## Search over thickness of a film with (11-20) faces for a target minimum direct gap of Al2CS (R3m)

Wanted is the thickness of a film with (11-20) faces at which the minimum direct gap of Al2CS (R3m) comes to 2.2 eV, give or take 0.1 eV. The answer comes from calculations with r2SCAN+D3(BJ) in GPAW 26.7.0. The structures were not relaxed with the method used here. They were relaxed with PBE first. Results can be obtained at 3.5, 6.9, 10.4 and 13.8 Å only.

The search starts at 6.9 Å. The result is 1.5 eV. This is below the target. To learn which way to go, a second run is made at 3.5 Å. It gives 2.2 eV. This lies within the tolerance. The search ends after two runs.